This entry searches 15 films with (0001) faces for an ionisation energy of 5.0 eV within 0.2 eV. Each candidate is calculated in turn with PBEsol in VASP 6.6.1. The crystal structures were relaxed beforehand with PBE. The table lists the band gap of every candidate, taken from earlier calculations.

| candidate | crystal structure | film | band gap (eV) |
|---|---|---|---|
| SiO2(0001) | P3_221 | 7.3 Å | 3.4 |
| Ge5S4O6(0001) | – | 10 Å, S at the surface | 1.1 |
| LaCl3(0001) | P6_3/m | 8.8 Å | 3.7 |
| Al2O3(0001) | R-3c | 4.4 Å | 3.4 |
| Sn3N4(0001) | P6_3/m | 6.9 Å | 0.2 |
| GeO2(0001) | P3_221 | 9.6 Å | 3.2 |
| TlMo3Te3(0001) | P6_3/m | 9.2 Å | 0.2 |
| Rh2O3(0001) | R-3c | 18.7 Å | 0.4 |
| Li3Bi(0001) | P6_3/mmc | 8.5 Å | 0.9 |
| Y2O3(0001) | R-3c | 5.1 Å | 2.2 |
| SnO2(0001) | P3_221 | 10.6 Å | 1.7 |
| ScInO3(0001) | R-3 | 19.4 Å | 2.7 |
| K3P(0001) | P6_3/mmc | 20.3 Å | 0.2 |
| ScAl2N3(0001) | P-3m1 | 12.7 Å | 2.7 |
| LiTaO3(0001) | R-3 | 19.3 Å | 4.4 |

The candidates are films with (0001) faces. Earlier results for films with (0001) faces indicate that a larger band gap mostly comes with a higher ionisation energy, and this guides which candidate is tried. First candidate: SiO2(0001), giving 8.5 eV. Too high: the search moves to a smaller band gap, choosing Rh2O3(0001) (0.4 eV). The result is 5.0 eV. This crystal is the one sought, and the search ends after two runs.